Which of these 12 crystals of three elements reaches a maximum lasting d-shell moment of 3.134 μB (within 0.100 μB)? We check one candidate after another with PBEsol+DMFT calculations in w2dynamics 1.1.5 on the bands of Quantum ESPRESSO 7.5. The structures used here come from an earlier relaxation with rVV10. DMFT describes the paramagnet at 600 K.

We start from the maximum instantaneous d-shell moment of the candidates, which earlier calculations have already provided.

| candidate | max. instantaneous moment of a d shell (μB) |
|---|---|
| Ga2CuS4 (P-3m1) | 0.5 |
| ZnCoSe2 (P-4m2) | 2.9 |
| VCrTe4 (P-3m1) | 3.4 |
| VSnS4 (P-3m1) | 1.9 |
| ZnCoS2 (P-4m2) | 2.8 |
| MnGa2S4 (P-3m1) | 4.6 |
| VPt2S6 (C2/m) | 1.9 |
| Pt2MoS6 (C2/m) | 2.2 |
| ZnCoTe2 (P-4m2) | 2.9 |
| CrCu2S4 (P-42m) | 1.9 |
| Mo3Te5Se (R3) | 1.8 |
| CrCo2S4 (P-42m) | 1.9 |

The choice is guided by a trend seen in earlier results for crystals of three elements: the ones with a larger maximum instantaneous d-shell moment mostly have a larger maximum lasting d-shell moment.

The first candidate is ZnCoS2, and its maximum lasting d-shell moment comes out as 2.798 μB. Since that falls short, we go for a larger maximum instantaneous d-shell moment. ZnCoSe2, with a maximum instantaneous d-shell moment of 2.9 μB, gives 2.827 μB. Too low, so the next candidate should have a larger maximum instantaneous d-shell moment. We take VCrTe4 (3.4 μB) and get 3.188 μB. This is close enough to the target of 3.134 μB, so the search ends with this crystal after three runs.